### Which biaxial strain in the (0001) plane gives SnS2 (P6_3mc) the isotopically pure lattice thermal conductivity at 300 K we want?

I want the isotopically pure lattice thermal conductivity at 300 K of SnS2 (P6_3mc) to come to 8.81 W/(m K), within 0.20 W/(m K), and I search for the biaxial strain in the (0001) plane that achieves this with r2SCAN+D3(BJ) calculations in VASP 6.6.1. Runs are available at -1, 0, +1 and +2 % and at no other setting.

The first calculation is at 0 %. It gives 11.31 W/(m K).

Since the result is too high and one run shows no direction, I add a run at +2 %. It gives 8.85 W/(m K). That is close enough to 8.81 W/(m K), and the search ends.